Search over share of P replaced by As for MgGeP2 (I-42d), target mean nearest-neighbour distance 2.46 Å within 0.01 Å, using SevenNet-0 in SevenNet. Choice of setting is restricted to 0, 25, 50, 75 and 100 %.

Beginning at 100 %: 2.51 Å. With the first run at an end of the range and its value too high, only one direction is left. Running 50 % gives 2.44 Å. The last two points, joined by a straight line, give about 64 %. Closest available is 75 %, giving 2.46 Å. This is within tolerance, and the search ends after three runs.